### The minimum direct gap of Si3N4 (Fd-3m) as a function of pressure

We search for the pressure that brings the minimum direct gap of Si3N4 (Fd-3m) to 4.414 eV within 0.010 eV, using LAK in VASP. The crystal structures stem from an earlier PBE relaxation. Runs are available at 0, 4, 8 and 16 GPa and at no other setting.

A first calculation at 16 GPa gives 4.546 eV. With the first run at an end setting already too high, the search continues in the one direction left open. It tries 4 GPa and obtains 4.393 eV. Because 4 GPa and 16 GPa give values on either side of the target, we calculate at 8 GPa, between them. It gives 4.447 eV. Between 4 GPa and 8 GPa, two adjacent settings, the result passes through 4.414 eV. Neither setting comes within the tolerance, and the search ends here. 4 GPa lies closest with 4.393 eV. A straight line through both results meets the target at about 5.6 GPa.